Which of 8 crystals that contain indium has a longitudinal speed of sound of 5.075 km/s, to within 0.070 km/s? I answer it with optB88-vdW in VASP, one candidate after another.

The table below lists the volume per atom of each candidate from earlier calculations.

| candidate | structure | volume per atom (Å³) |
|---|---|---|
| Ga2InSbAs2 | P3m1 | 27.65 |
| InP | zinc blende | 26.38 |
| InP | wurtzite | 26.37 |
| InSb | zinc blende | 36.20 |
| InMo3 | P4/mmm | 17.24 |
| YIn3 | Cu3Au type | 25.00 |
| Ta3In | P4/mmm | 18.97 |
| InN | rock salt | 13.00 |

Among crystals that contain indium, a larger volume per atom mostly goes with a lower longitudinal speed of sound, according to earlier results. That guides which candidate I try.

First comes InP (zinc blende). Its longitudinal speed of sound is 4.671 km/s. The result falls short, so a crystal with a smaller volume per atom comes next. For YIn3 (25.00 Å³) I get 3.483 km/s. YIn3 breaks the rule of thumb and lands further from the target. The volume per atom is only part of it. Since the result lies below the target, I pick InN, whose volume per atom is smaller at 13.00 Å³. It gives 5.936 km/s. The linear estimate from the last two results points to a volume per atom of about 17.21 Å³. InMo3 is nearest among those left, with 17.24 Å³, and comes out at 5.117 km/s. It falls within the tolerance, so this crystal is the one, found after four runs.